## Setting the lattice parameter a of FeNi (P4/mmm) by adjusting the pressure

To find the pressure at which the lattice parameter a of FeNi (P4/mmm) comes to 2.458 Å (within 0.002 Å), I ran PBEsol calculations in VASP 6.6.1. Keep in mind that calculations could only be done for 0, 2, 4 and 8 GPa.

Starting at 0 GPa, the result is 2.466 Å.

Given that pressure usually shortens the lattice parameters and that the result is too high, 2 GPa is next. That run returned 2.457 Å.

With that, the target is met within tolerance and no further runs are needed.

To hit 2.458 Å exactly, interpolation between runs suggests about 1.78 GPa.